## Matching a required mean nearest-neighbour distance within crystals of four elements

The task in this entry is to find, among 9 crystals of four elements, one whose mean nearest-neighbour distance is 2.77 Å within 0.02 Å. Each candidate is calculated separately with PBEsol in VASP 6.6.1.

For every candidate I already have the mean atomic mass, as the following table shows.

```
candidate            mean atomic mass (u)
GaIn3Bi2Sb2 (Cm)                    134.5
TaNbRu2Sb2 (P-4m2)                  119.9
KLiCu2Te2 (P-3m1)                    71.4
Al2Ga2AsP3 (Fmm2)                    45.2
GeSnSeS (Amm2)                       75.6
RbSn2AsBr2 (P-6m2)                   92.9
Ga3In3SbP5 (P31m)                    69.2
Sc2GaBN4 (P3m1)                      28.3
BaCaPd4Sb4 (I4/mmm)                 109.0
```

Among crystals of four elements, a higher mean atomic mass has mostly gone with a larger mean nearest-neighbour distance in earlier results. I let this guide which candidate to try. Beginning with Ga3In3SbP5, I get 2.43 Å. To bring the value up I take BaCaPd4Sb4, whose mean atomic mass of 109.0 u is higher. It yields 2.84 Å. From the last two results, a straight line points to a mean atomic mass of about 102.2 u. I take RbSn2AsBr2, whose mean atomic mass of 92.9 u is the closest remaining, and get 3.11 Å. The result for RbSn2AsBr2 moved away from the target, against the rule of thumb, so mean atomic mass is not all that counts. I continue the search. Since the result lies above the target, I choose a candidate with a lower mean atomic mass. It is KLiCu2Te2 (71.4 u), and the result is 2.77 Å. This crystal meets the target of 2.77 Å, so the search ends here.